Goal: find the biaxial strain in the (001) plane at which the in-plane stress of Zn2Si (antifluorite) reaches 1.08 GPa, within 0.20 GPa. Calculations with PBEsol in GPAW 26.7.0 are used to answer this. We can run at -2, -1, +1 and +2 %, with nothing in between.

Run 1, at -2 %, comes out at -1.92 GPa.

Current result is too low, and more stretching needs more tensile stress. That points to +1 %, which comes out at 1.05 GPa. That is within tolerance, so the search stops here.